This section determines the number of layers that brings the minimum direct gap of GeSe (Pnma) to 0.943 eV within 0.010 eV. The calculations use rev-vdW-DF2 in Quantum ESPRESSO 7.5. The calculations cover only the settings 1, 2, 3 and 4 layers.

The search opens with a run at 4 layers. It yields 0.904 eV. An extreme setting starts the search, and its result falls short of the target. This leaves candidates on one side only. Among them, 2 layers comes next and gives 1.027 eV. The runs at 2 layers and 4 layers lie on either side of the target, so 3 layers, between them, comes next. It returns 0.940 eV. This lies within the tolerance, and the search ends after three runs.

The table below collects the runs just described and keeps the order in which they were carried out.

| layers | minimum direct gap (eV) |
|---|---|
| 4 | 0.904 |
| 2 | 1.027 |
| 3 | 0.940 |